The question is: what strain along [111] under uniaxial stress brings the mean nearest-neighbour distance of ScIn3N4 (Pm-3m) to 2.339 Å, to within 0.001 Å? The calculations use PBE in VASP. For this question, the set of allowed settings is fixed: -2.4, -1.2, 0, +1.2 and +2.4 %.

The first setting tried is 0 %, which gives 2.334 Å. At this point the result is too low. It is known that stretching a crystal usually moves its atoms apart. Applying this, the next setting is +1.2 %, and the run gives 2.340 Å. The result meets the target of 2.339 Å within the tolerance. The search stops here. If we interpolate between the runs, the setting for exactly 2.339 Å is about +1.00 %.